The volume per atom of CoSi2 (fluorite) is to be brought to 12.85 Å³, within 0.01 Å³. The required strain along [001] under uniaxial stress is found by runs with optB88-vdW, done in CP2K. Calculations can be carried out at -3, -2, -1 and 0 %, and at no other settings.

A first run at 0 % gives 12.94 Å³. -1 % is chosen next. The reason is that the current value is too high and stretching a crystal usually gives it more volume. The run at -1 % gives 12.91 Å³.

The last two runs are joined by a straight line. It meets the target at about -3.0 %. At -3 %, the nearest setting, 12.85 Å³ is found. This lies within the tolerance of the target. The search is finished after three runs.